# Locating a given band gap among crystals of space group Cc

The aim is to identify, among 9 crystals of space group Cc, a crystal whose band gap is 0.38 eV to within 0.08 eV. Candidates are calculated one after another with PBE using CP2K.

Each candidate's mean nearest-neighbour distance has already been calculated. The values are given in the table below.

| candidate | mean nearest-neighbour distance (Å) |
|---|---|
| MgZn2O3 | 2.01 |
| LaPd3I2N2 | 2.24 |
| Zn4SnS6 | 2.39 |
| HfAu2S3 | 2.35 |
| Ga2Se3 | 2.43 |
| Ga2BP3 | 2.12 |
| Al2S3 | 2.23 |
| AlGaInAs3 | 2.52 |
| BaHfGe2Cl | 2.74 |

Among crystals of space group Cc, a larger mean nearest-neighbour distance has mostly gone with a smaller band gap in earlier results, and the search uses this as a guide. Ga2Se3 is taken first. Its band gap comes out as 0.95 eV. The value is above the target. Next comes a crystal with a larger mean nearest-neighbour distance: AlGaInAs3, at 2.52 Å. Its result is 0.33 eV. This value lies within the tolerance, which identifies the crystal sought. The search stops after two runs.